**A search among crystals that contain aluminium for a prescribed bulk modulus**

The target is a bulk modulus of 158.63 GPa, within 6.00 GPa, among 12 crystals that contain aluminium. The bulk modulus is obtained for one candidate at a time from MACE-MPA-0 calculations in MACE.

The table below gives, for each candidate, the formation energy from earlier calculations.

```
candidate           formation energy (eV/atom)
Sc4AlN5 (R-3m)                           -1.78
CaZrAl2O6 (P4/mmm)                       -3.03
Al3CoNiPt (C2/m)                         -0.72
AlGa5N6 (P31m)                           -0.69
LuAl2N3 (Immm)                           -1.32
AlGa2In3P6 (Cm)                          -0.34
Al8Bi3Sb3P2 (P3m1)                       -0.11
Mn2AlGaPb2 (P4mm)                         0.10
Al2CoNi (P2_1)                           -0.54
LaLuScAlO6 (R3)                          -3.44
Th2AlAu3 (P-6m2)                         -0.66
Al2Cu2SeS3 (C2)                          -0.77
```

Earlier results for crystals that contain aluminium show that those with a higher formation energy mostly have a lower bulk modulus. This guides the choice of candidates.

Starting with Al3CoNiPt, the calculation gives a bulk modulus of 181.83 GPa. This is too high, so a crystal with a higher formation energy is taken next: AlGa2In3P6, whose formation energy is -0.34 eV/atom. It gives 76.69 GPa. A straight line through the last two results puts the target at a formation energy of about -0.64 eV/atom. Th2AlAu3 comes nearest among those left, at -0.66 eV/atom. It gives 100.70 GPa. With the value too low, AlGa5N6 is chosen next for its lower formation energy of -0.69 eV/atom. Its result is 158.46 GPa. The search is complete, since this crystal meets the target, 158.63 GPa.